# Adjusting biaxial strain in the (0001) plane to reach a target mean nearest-neighbour distance in ZrN (NiAs type)

Target for this search: a mean nearest-neighbour distance of 2.2660 Å for ZrN (NiAs type), within 0.0020 Å, set by choosing the biaxial strain in the (0001) plane. The runs are done with PET-OMAD-S in UPET. For now, the runs are limited to the settings -1.6, -0.8, 0, +0.8 and +1.6 %.

The search begins at 0 %, which gives 2.2736 Å.

At present the value is too high. Physics tells us that stretching a crystal usually moves its atoms apart, so -0.8 % comes next. Its result is 2.2654 Å.

At -0.8 %, the result of 2.2654 Å lies within the tolerance, so the search ends after two runs.

By interpolation, the value would be exactly 2.2660 Å at about -0.741 %.